We look for a crystal with a transverse speed of sound of 4.4 km/s within 0.1 km/s among 15 crystals that contain magnesium. Each candidate gets its own PBE calculation in the unnamed code.

The mean atomic mass is known beforehand for every candidate, as the table shows.

| candidate | structure | mean atomic mass (u) |
|---|---|---|
| MgCo2O4 | Pmmn | 29 |
| La4MgZn3 | Im-3m | 97 |
| MgCu2SiS4 | Pmn2_1 | 38 |
| Mg2TeSe | P-6m2 | 64 |
| MgBe3O4 | I-42m | 14 |
| MgZnSnO4 | Imma | 39 |
| Mg6Te2SeS3 | P31m | 48 |
| Sr3Mg3N4 | P2/m | 39 |
| MgTiGeSnO6 | R3 | 36 |
| Mg2SnO4 | Pbam | 33 |
| Na4MgTe2Cl2 | I4/mmm | 49 |
| Mg2TiGeO6 | R3 | 27 |
| MgGeO3 | R-3 | 29 |
| MgTe | wurtzite | 76 |
| CaMgZr2P4 | P4/mmm | 46 |

We let earlier results guide the choice: for crystals that contain magnesium, the transverse speed of sound is mostly lower where the mean atomic mass is higher.

The search begins with MgTe and obtains 1.8 km/s. That is too low, so we take a crystal with a lower mean atomic mass: MgCo2O4, with 29 u. It gives 2.9 km/s. Since the value is too low, we choose MgBe3O4, with a lower mean atomic mass of 14 u, and obtain 5.8 km/s. A straight line through the last two results places the target at a mean atomic mass of about 21 u. Among the remaining candidates, Mg2TiGeO6 comes nearest, with 27 u, and gives 4.4 km/s. The result satisfies the target 4.4 km/s, so the search ends here. It takes four runs.